Which of the nitrogen-doped crystals has the substitution energy I want?

Which of 12 nitrogen-doped crystals has a substitution energy of 3.7 eV, within 0.1 eV? I calculated the substitution energy with MACE-MPA-0+D3(BJ) in MACE 0.3.16, one candidate at a time.

I started from earlier calculations, which provide the change in volume per atom of every candidate, as listed below.

```json
[
  {"candidate": "HgO", "crystal structure": "P3_221", "defect": "N-doped, −0.75% biaxial strain in the (0001) plane, cell of 24 atoms", "change in volume (%)": -0.65},
  {"candidate": "TaNbO5", "crystal structure": "Pmn2_1", "defect": "N-doped, cell of 28 atoms", "change in volume (%)": 0.26},
  {"candidate": "MgCO3", "crystal structure": "R-3c", "defect": "N-doped, cell of 30 atoms", "change in volume (%)": 1.25},
  {"candidate": "SrBi2O6", "crystal structure": "P-31m", "defect": "N-doped, cell of 27 atoms", "change in volume (%)": 0.10},
  {"candidate": "GaInTeSe", "crystal structure": "P3m1", "defect": "N-doped, cell of 32 atoms", "change in volume (%)": -2.67},
  {"candidate": "ZrTi3O8", "crystal structure": "Cm", "defect": "N-doped, cell of 36 atoms", "change in volume (%)": 0.04},
  {"candidate": "ZrHf2TiO8", "crystal structure": "Pm", "defect": "N-doped, cell of 24 atoms", "change in volume (%)": 0.48},
  {"candidate": "RbLaTiO4", "crystal structure": "I4mm", "defect": "N-doped, cell of 35 atoms", "change in volume (%)": 0.73},
  {"candidate": "MgO", "crystal structure": "I4/mmm", "defect": "N-doped, +0.8% biaxial strain in the (001) plane, cell of 54 atoms", "change in volume (%)": 0.22},
  {"candidate": "SiC", "crystal structure": "zinc blende", "defect": "N-doped, cell of 32 atoms", "change in volume (%)": -0.62},
  {"candidate": "Cs4SnS4", "crystal structure": "P-43m", "defect": "N-doped, cell of 36 atoms", "change in volume (%)": 1.73},
  {"candidate": "Na3SbO3", "crystal structure": "I-43m", "defect": "N-doped, cell of 28 atoms", "change in volume (%)": 0.75}
]
```

To pick the next candidate, I leaned on a pattern seen in earlier results for nitrogen-doped crystals: where the change in volume per atom is larger, the substitution energy is mostly higher as well.

The search opens with N-doped RbLaTiO4, whose substitution energy turns out to be 4.8 eV. Since the value is too high, I chose N-doped ZrTi3O8, with a change in volume per atom of 0.04 %, which is smaller. The result is 3.8 eV. That meets the target of 3.7 eV, so this crystal is the one.